**Screening crystals of two elements for a target minimum direct gap**

Among 14 crystals of two elements, one with a minimum direct gap of 5.078 eV, within 0.300 eV, is sought. Calculations use r2SCAN+rVV10 in the unnamed code, one candidate per run.

The candidates and their formation energies, from earlier calculations:

```
candidate          formation energy (eV/atom)
CO2 (rutile)                            -1.40
Te2C (Pnma)                              1.14
WO3 (P4/ncc)                            -2.32
Se2C (Pnma)                              0.68
CaH2 (fluorite)                         -0.66
ZrC (zinc blende)                       -0.43
BN (Fmm2)                               -1.41
MoS2 (P6_3/mmc)                         -1.07
CO2 (Pa-3)                              -1.41
WS2 (R3m)                               -0.99
Si3N4 (P6_3/m)                          -1.34
Sc2O3 (R3m)                             -3.78
CdS (wurtzite)                          -0.84
AlP (wurtzite)                          -0.73
```

Earlier results for crystals of two elements show that those with a higher formation energy mostly have a smaller minimum direct gap. This guides the choice of the next candidate.

1. First run: AlP, giving 2.910 eV.
2. The result is below target. Next is BN, with a lower formation energy of -1.41 eV/atom, giving 5.132 eV.

With this result inside the tolerance, this crystal is the answer. The search ends.